### Finding the biaxial strain in the (001) plane that gives Sn (I4_1/amd) a chosen density

Our goal: tune the biaxial strain in the (001) plane until the density of Sn (I4_1/amd) comes to 7.588 g/cm³, to within 0.010 g/cm³. Each run is a PBEsol calculation done in the unnamed code. The settings we can run are -2.4, -1.6, -0.8 and 0 %, and those are the only ones available to us.

We begin at 0 %, which gives 7.340 g/cm³.

Here the physics tells us where to go: stretching a crystal usually lowers its density. Our value is too low, so we step to -1.6 % and get 7.511 g/cm³.

If we draw a straight line through the last two points, it hits the target near -2.32 %. So we run at -2.4 %, the closest available setting, and get 7.594 g/cm³.

This is close enough to 7.588 g/cm³, and we can stop after three runs.